Which of these 10 crystals of space group C2/m has a density of 2.14 g/cm³, within 0.20 g/cm³? We calculate the density with PET-MAD-S 1.6 in UPET, one candidate at a time.

The table below lists the mean atomic mass of each candidate, which is already known.

```
candidate	mean atomic mass (u)
RbAu3S2	123.42
SiGeSn2O8	38.84
GaCo2CuO4	39.39
Ba2LaTaO6	69.05
Hf3SiSe8	99.61
Na2PS3	28.86
SiGe	50.36
HfNb2MoC4	63.54
TaMo5N6	62.06
WP2	81.93
```

We can use what is known about crystals of space group C2/m. In earlier results, those with a higher mean atomic mass mostly had a higher density, and we choose the next candidate accordingly.

Our first calculation is for TaMo5N6, with a result of 10.16 g/cm³. Since we are above the target, we move to a lower mean atomic mass. The candidate is SiGeSn2O8 (38.84 u), and it gives 6.28 g/cm³. To bring the result down, we pick a crystal with a lower mean atomic mass, namely Na2PS3 at 28.86 u. The calculation gives 2.12 g/cm³. So this crystal fits the target within the tolerance, and we stop here.